The strain along [1-100] under uniaxial stress is sought at which Pd3P2S8 (P-3m1) has a density of 3.640 g/cm³, to within 0.005 g/cm³. The density is calculated with PBE+D3(BJ) using VASP. Calculations are available only at the following settings: -3, -1.5, 0, +1.5 and +3 %.

At 0 %, the first run yields 3.654 g/cm³. It is known that stretching a crystal usually lowers its density. As the value was too high, the search moved to +1.5 %, and the result was 3.629 g/cm³. Neither 0 % nor +1.5 % gives a result within the tolerance of the target value, although the target of 3.640 g/cm³ lies between their results and no setting lies between them. The best available result is 3.629 g/cm³, at +1.5 %. By linear interpolation, the target would be reached near +0.8 %.